Finding the pressure that gives GaInSbAs (R3m) a target lattice parameter c

The aim is to find the pressure at which GaInSbAs (R3m) has a lattice parameter c of 20.679 Å (tolerance 0.040 Å). Calculations were run with PET-OMat-S in UPET 0.3.1. The available settings are limited to 0, 2, 4 and 6 GPa.

Run 1 is at 2 GPa and gives 21.152 Å. The value so far is too high. Since pressure usually shortens the lattice parameters, the next run used 6 GPa, which gave 20.706 Å. The value is accepted, being within the tolerance, and the search ends.